The question addressed was at what strain along [0001] under uniaxial stress the maximum zone-centre phonon frequency without LO shift of AlN (wurtzite) would be 719 cm⁻¹, with a tolerance of 2 cm⁻¹. It was answered by a series of PBE calculations in GPAW. No settings other than -2, -1, 0, +1 and +2 % could be used for the runs.

A first calculation was carried out at 0 % and gave 706 cm⁻¹. The result fell short of the target. With only one run, the direction of change was not yet known, so a further run was made at +2 %, which gave 690 cm⁻¹. A linear estimate put the target at approximately -1.6 %. The closest setting that could be used was -2 %, where the result was 720 cm⁻¹. This met the target of 719 cm⁻¹ within the tolerance, and no further runs were made.